I ask at which biaxial strain in its plane the maximum zone-centre phonon frequency without LO shift of Hf3TiS8 (single layer) reaches 336 cm⁻¹, within 1 cm⁻¹, and answer this with PBEsol calculations in the unnamed code. Only the settings -2, -1, 0, +1 and +2 % could be computed, so the answer has to be chosen from among them.

A first calculation at 0 % results in 346 cm⁻¹. The value so far exceeds the target. To find the right direction, I make a second run at -2 % and find 360 cm⁻¹.

A straight line through the last two runs reaches the target at about +1.4 %. The nearest available setting is +1 %, which gives 341 cm⁻¹. A linear estimate from the last two points gives about +1.8 %. I therefore run at +2 %, the nearest available setting, and get 337 cm⁻¹. This matches the target of 336 cm⁻¹ within the tolerance, so I stopped the search after four runs.